**Searching crystals that contain silicon for a wanted effective hole mass**

Using r2SCAN in VASP, we calculate the effective hole mass of 11 crystals that contain silicon, one at a time, until we find one at 1.328 mₑ within 0.070 mₑ. The crystal structures had been relaxed beforehand with PBEsol.

Here are the values of band gap for the candidates, known from earlier calculations.

| candidate | band gap (eV) |
|---|---|
| Ba2SiGeO6 (P2_1) | 4.6 |
| Sc2GaInSi4O14 (C2) | 4.6 |
| LuScSi2O7 (C2) | 5.4 |
| Li2CdSiO4 (C2/m) | 2.9 |
| ZrSiGe2O8 (P3m1) | 4.0 |
| SnSiO4 (I4_1md) | 3.1 |
| MgZn2Al2Si3N8 (Pm) | 2.6 |
| Si6GeSnO16 (C2/m) | 4.2 |
| Tl2HgSiTe4 (I-42m) | 0.5 |
| SiGeSn2O8 (Cmm2) | 2.1 |
| SiSnSe4 (C2) | 1.3 |

When choosing among crystals that contain silicon, it helps that a larger band gap has mostly gone with a larger effective hole mass in earlier results for such crystals. We let this guide the search.

1. The search opens with SnSiO4, whose calculated effective hole mass is 1.405 mₑ.
2. We are too high, which points to a crystal with a smaller band gap. With 2.9 eV, Li2CdSiO4 fits, and it gives 1.305 mₑ.

With that, this crystal meets the target of 1.328 mₑ, and no further candidates need checking.